We searched 11 films that contain iron for one with a maximum atomic spin moment of 2.20 μB, to within 0.06 μB. Candidates were calculated one after the other with AM05 in SIESTA. The crystal structures used here had been relaxed beforehand with PBEsol. For each candidate, the density of states near the Fermi level is already known from earlier calculations, as listed below.

\begin{tabular}{lrrr}
\hline
candidate & crystal structure & film & DOS within 0.2 eV of the Fermi level (states/eV per atom) \\
\hline
MnFeCo2Ni2Pt2(110) & – & 8 Å, Fe at the surface & 1.062 \\
Fe3Ni2(100) & C2/m & 17.0 Å & 1.110 \\
FeP(100) & Pnma & 10.2 Å & 0.783 \\
Al3Fe4(001) & – & 10 Å, Al at the surface & 0.760 \\
Fe4Ni(100) & C2/m & 5.7 Å & 1.093 \\
MnFeTe2(10-10) & P-3m1 & 3.5 Å & 1.182 \\
Fe2Ni3Pt3(111) & – & 8 Å, Pt at the surface & 0.811 \\
FeNiAs2(11-20) & – & 7 Å, Fe at the surface & 0.771 \\
FeCo(010) & P2\_1/m & 7.9 Å & 1.014 \\
FePt(110) & P4/mmm & 3.8 Å & 0.980 \\
LaFeGe3(100) & I4mm & 6.5 Å & 0.821 \\
\hline
\end{tabular}

For films that contain iron, earlier results indicate that the maximum atomic spin moment is mostly larger where the density of states near the Fermi level is higher. The choice of candidates follows this trend.

A first calculation for FePt(110) gives 3.16 μB. This is too high, so the next candidate should have a lower density of states near the Fermi level. We chose FeP(100), with a density of states near the Fermi level of 0.783 states/eV per atom, which gives 1.14 μB. Too low a value calls for a higher density of states near the Fermi level. The next candidate is LaFeGe3(100), at 0.821 states/eV per atom, and it gives 2.17 μB. This crystal satisfies the target of 2.20 μB, which ends the search.